To find the share of N replaced by P that brings the density of WN (WC type) to 13.5 g/cm³ (tolerance 0.2 g/cm³), we ran a series of mBEEF calculations in VASP 6.6.1. Only the settings 0, 33.3, 66.7, 83.3 and 100 % are accessible in the present set of runs.

At 83.3 %, the initial calculation yields 13.1 g/cm³. To establish a direction after this too-low value, we calculated at 33.3 %, obtaining 14.6 g/cm³. The linear estimate from the last two runs is about 70 %. Choosing the nearest setting, 66.7 %, gives 13.5 g/cm³. Since this result is within the tolerance, no further runs were needed. In total, the search took three runs.